For W4TeSe7 (Cm), the biaxial strain in the (100) plane is varied until the density equals 9.780 g/cm³ within 0.040 g/cm³. Each run is a PBE+D3(BJ) calculation in VASP. Calculations can be carried out for -2.4, -1.2, 0, +1.2 and +2.4 % only, and at no other setting.

The search starts at 0 %, which gives 9.584 g/cm³. The current value is too low. Since stretching a crystal usually lowers its density, the next run uses -2.4 %. It gives 9.961 g/cm³. Drawing a straight line through the last two points puts the target near -1.2 %. The run at -1.2 %, the closest available setting, gives 9.769 g/cm³. This satisfies the tolerance, so no further runs are needed. Total: three runs.